Wanted is the biaxial strain in the (010) plane at which the mean nearest-neighbour distance of WMo3N4 (P2/m) comes to 2.1775 Å, give or take 0.0030 Å. The answer comes from calculations with PBEsol in the unnamed plane-wave code. Results can be obtained at -1.2, 0, +1.2 and +2.4 % only.

The search begins at +1.2 %, which gives 2.1691 Å. So far the value is too low. It is known that stretching a crystal usually moves its atoms apart. This points to +2.4 % as the next setting. The result is 2.1827 Å. The target 2.1775 Å is bracketed by two neighbouring settings, +1.2 % and +2.4 %. Both results lie outside the tolerance. So no setting is found. The closest is +2.4 %, which gives 2.1827 Å. Linear interpolation suggests about +1.9 %.